# Tuning the mean nearest-neighbour distance of HfTi4V2N7 (R3m) by biaxial strain in the (0001) plane

The question addressed here is at which biaxial strain in the (0001) plane the mean nearest-neighbour distance of HfTi4V2N7 (R3m) comes to 2.0755 Å within 0.0010 Å. Calculations with PBEsol in Quantum ESPRESSO provide the answer. Runs can be carried out at -2.25, -1.5, -0.75 and 0 %, and at no other setting.

The first run, at 0 %, gives 2.0951 Å.

It is known that stretching a crystal usually moves its atoms apart. As the result so far is too high, the search moves to -0.75 %, where the value is 2.0893 Å.

A linear estimate from the last two results places the target near -2.53 %. The closest setting available, -2.25 %, yields 2.0760 Å.

With 2.0760 Å at -2.25 %, the target of 2.0755 Å is reached after three runs.